**Matching a target transverse speed of sound within crystals that contain zinc**

Aim: find which of 9 crystals that contain zinc has a transverse speed of sound of 1.5 km/s, within 0.1 km/s. The transverse speed of sound is calculated with PET-OMat-S in UPET 0.3.1, one candidate at a time.

For each candidate, earlier calculations provide the mean nearest-neighbour distance. These values are listed below.

| candidate | mean nearest-neighbour distance (Å) |
|---|---|
| ZnHg2Te3 (Imm2) | 2.749 |
| Zn5HgTe5S (Cm) | 2.605 |
| Zn2Cd3HgS6 (Cm) | 2.448 |
| ZnCdHg2Te4 (I-42m) | 2.761 |
| ZrZn (CsCl type) | 2.893 |
| ZnPd (P4/mmm) | 2.671 |
| MgZn3Cd3Se7 (R3m) | 2.546 |
| MgZn3C4N8 (C2) | 1.428 |
| Mg3Zn3Ga4N8 (C2) | 1.997 |

Earlier data on crystals that contain zinc: mean nearest-neighbour distance and transverse speed of sound mostly move in opposite directions. So a larger mean nearest-neighbour distance points to a lower transverse speed of sound. This guides the selection.

1. Start with Mg3Zn3Ga4N8. The run gives 2.9 km/s.
2. The last result is too high, so the search moves to a larger mean nearest-neighbour distance. ZnCdHg2Te4 (2.761 Å) gives 1.5 km/s.

This crystal is the one sought. The search ends.